Which of 8 crystals of two elements has a linear thermal expansion coefficient at 300 K of 16.8 ×10⁻⁶/K, within 0.5 ×10⁻⁶/K? We calculate the linear thermal expansion coefficient at 300 K one candidate at a time with PBEsol in Quantum ESPRESSO.

Earlier calculations give the shear modulus of each candidate, as the following table lists.

| candidate | structure | shear modulus (GPa) |
|---|---|---|
| CaSi2 | I4_1/amd | 35 |
| Sr2N | R-3m | 11 |
| SrF2 | fluorite | 35 |
| IrMo | Pmma | 194 |
| SrCa3 | Cu3Au type | 7 |
| YTe | WC type | 38 |
| CaB6 | Pm-3m | 83 |
| SiSn2 | I4_1/amd | 36 |

We let earlier results guide the choice: for crystals of two elements, the linear thermal expansion coefficient at 300 K is mostly smaller where the shear modulus is higher.

1. A first calculation for SrF2 yields 18.2 ×10⁻⁶/K.
2. That is too high, so we take a crystal with a higher shear modulus: SiSn2, with 36 GPa. It gives 16.5 ×10⁻⁶/K.

The result satisfies the target 16.8 ×10⁻⁶/K, so the search ends here. It takes two runs.